For CsSnI3 (cubic perovskite), the uniaxial stress depends on strain along [001] under uniaxial stress. Which value gives -0.297 GPa, within 0.060 GPa? r2SCAN+SOC calculations in the unnamed code decide. We may pick from -1.6, -0.8, +0.8 and +1.6 %. No other setting can be run.

At -1.6 %, the first run gives -0.703 GPa. Our value is too low. Because more stretching needs more tensile stress, the search moves toward +0.8 %. That run gives 0.307 GPa. The linear estimate from the last two runs is -0.64 %. Nearest to that is -0.8 %, which gives -0.337 GPa. This is within the tolerance. The search ends.